Goal: among 14 crystals of space group P6_3/mmc, find one whose maximum zone-centre phonon frequency without LO shift is 680.13 cm⁻¹, allowing 20.00 cm⁻¹ either way. We run r2SCAN in the unnamed code for one candidate at a time.

For each candidate the mean atomic mass is already available:

| candidate | mean atomic mass (u) |
|---|---|
| Sc2Si | 39.3 |
| Mn3Ir | 89.3 |
| AlCuO2 | 30.6 |
| LiInO2 | 38.4 |
| AlInO3 | 38.0 |
| YAuO2 | 79.5 |
| La2Sn | 132.2 |
| ScN | 29.5 |
| LaAgO2 | 69.7 |
| Ti2AlC | 33.7 |
| AlCuSe2 | 62.1 |
| Nb2SnC | 79.1 |
| GaCuO2 | 41.3 |
| LiTaO2 | 55.0 |

The choice is guided by a trend seen in earlier results for crystals of space group P6_3/mmc: the ones with a higher mean atomic mass mostly have a lower maximum zone-centre phonon frequency without LO shift.

The first candidate, AlCuSe2, gives 392.53 cm⁻¹.

That is too low, so we pick a crystal with a lower mean atomic mass next: AlCuO2, whose mean atomic mass is 30.6 u. It gives 862.44 cm⁻¹.

A linear estimate from the last two results points to a mean atomic mass of roughly 42.8 u. The closest remaining candidate is GaCuO2, at 41.3 u, which gives 767.07 cm⁻¹.

Drawing a straight line through the last two points, the target should be near a mean atomic mass of 51.1 u. We take LiTaO2 (55.0 u), the nearest one left, and get 694.03 cm⁻¹.

The result falls inside the tolerance, so this crystal is the one we were after.